### On the strain along [110] under uniaxial stress required for a given minimum direct gap of CdCu2SiTe4 (I-42m)

For CdCu2SiTe4 (I-42m), the strain along [110] under uniaxial stress is sought at which the minimum direct gap comes to 0.230 eV, within 0.008 eV. Each run is a calculation with WC in GPAW. The crystal structures had been relaxed beforehand with PBEsol. The set of settings at which calculations were possible is limited to 0, +0.8, +1.6 and +2.4 %.

The starting point is +0.8 %, for which the calculation returns 0.290 eV. Being too high, the first value calls for a second run, since the appropriate direction cannot be inferred from one result. At 0 %, the value is 0.322 eV. Drawing a straight line through the two most recent results suggests about +2.30 %. The run is therefore made at +2.4 %, the nearest available setting, and yields 0.213 eV. The target falls between the values found at +0.8 % and +2.4 %. An intermediate setting, +1.6 %, is chosen next and gives 0.252 eV. No available setting meets the target. The target of 0.230 eV lies between the results for the neighbouring settings +1.6 % and +2.4 %, yet neither result falls within the tolerance. The closer of the two is +2.4 %, with 0.213 eV. Linear interpolation between them reaches the target at approximately +2.05 %.